Screening crystals that contain magnesium for a specified formation energy

Which of 11 crystals that contain magnesium has a formation energy of -1.65 eV/atom, to within 0.10 eV/atom? To answer this, the formation energy is calculated with PBE in GPAW for one candidate at a time.

The following table lists the candidates together with their known mean atomic mass.

| candidate | structure | mean atomic mass (u) |
|---|---|---|
| MgSO4 | Cmcm | 20.06 |
| MgZn2CdSe4 | P-42m | 72.92 |
| MgSnTeSe | P4/mmm | 87.40 |
| Mg2GaPt | F-43m | 78.35 |
| MgZn3SeS3 | Amm2 | 49.45 |
| Ba3Mg2ZnB3O9F3 | R3 | 36.16 |
| MgZrCu2O4 | P-6m2 | 38.33 |
| La2MgCu | P4/mmm | 91.42 |
| MgIn2Cd2SiO8 | Cm | 45.35 |
| MgZnF4 | I4_1/amd | 27.61 |
| MgSiSb2 | Pna2_1 | 73.98 |

In earlier results for crystals that contain magnesium, the mean atomic mass and the formation energy mostly rise together, those with a higher mean atomic mass having a higher formation energy. This serves as a guide to the choice.

For MgSnTeSe, the first candidate, the calculation yields -0.61 eV/atom.

Since the value exceeds the target, the next candidate should have a lower mean atomic mass. The choice falls on MgZn3SeS3 (49.45 u), which gives -0.94 eV/atom.

This result is too high, so a crystal with a lower mean atomic mass is taken next: MgZnF4, with a mean atomic mass of 27.61 u. It gives -2.75 eV/atom.

A linear estimate from the last two results suggests a mean atomic mass of roughly 40.88 u. Among the candidates left, MgZrCu2O4 (38.33 u) is nearest, and its calculation yields -1.68 eV/atom.

This identifies the crystal sought, and the search concludes after four runs.